**Finding a crystal with a given electron affinity among films that contain tellurium**

The task was to identify, among 17 films that contain tellurium, a crystal with an electron affinity of 4.235 eV ± 0.080 eV. I calculated candidates one by one using PBE in Quantum ESPRESSO 7.5. The geometries come from a prior relaxation with PBEsol.

Earlier calculations provide the band gap for all candidates. I list them here.

| candidate | crystal structure | film | band gap (eV) |
|---|---|---|---|
| Cd5Te2S3(110) | – | 10 Å, Te at the surface | 0.928 |
| Sc2GeTe3Se(100) | Imm2 | 8.6 Å | 0.382 |
| MgZnTe2(11-20) | P3m1 | 8.8 Å | 2.299 |
| CaPbTe2(11-20) | – | 9 Å, Te at the surface | 1.438 |
| CdHg2Te3(010) | Imm2 | 20.7 Å | 0.354 |
| LiSbTe2(11-20) | R-3m | 8.5 Å | 0.609 |
| BaTe(110) | rock salt | 19.7 Å | 1.248 |
| SrTe(110) | rock salt | 18.7 Å | 1.444 |
| Cd2TeSe(11-20) | P3m1 | 13.3 Å | 1.165 |
| InTe(110) | C2/m | 8.3 Å | 0.431 |
| CdTe(11-20) | wurtzite | 9.2 Å | 1.717 |
| CdHgTeS(11-20) | R3m | 8.7 Å | 0.936 |
| Sb4Te3Se3(010) | C2/m | 8.3 Å | 0.681 |
| Pb5Te2Se3(100) | C2/m | 12.7 Å | 0.967 |
| Mg2TeSe(11-20) | – | 9 Å, Se at the surface | 2.705 |
| Pb2TeS(11-20) | R-3m | 4.4 Å | 1.516 |
| TlBiTeSe(11-20) | R3m | 8.7 Å | 0.877 |

For films that contain tellurium, earlier results show that a larger band gap mostly goes with a smaller electron affinity, and I choose the next candidate on that basis. I began with CdHg2Te3(010), whose electron affinity I calculated as 4.596 eV. Since the value exceeds the target, I took Sb4Te3Se3(010), whose band gap is larger at 0.681 eV. The result was 4.080 eV. The two latest results, joined by a straight line, point to a band gap of roughly 0.583 eV. I chose LiSbTe2(11-20), whose band gap of 0.609 eV is closest, and got 3.989 eV. Contrary to the rule of thumb, LiSbTe2(11-20) lies further from the target. The band gap is evidently not all that counts, and I went on with further candidates. To bring the value up, I picked Sc2GeTe3Se(100), with a smaller band gap (0.382 eV), and got 4.165 eV. With this result inside the tolerance, I have found the crystal, after four runs.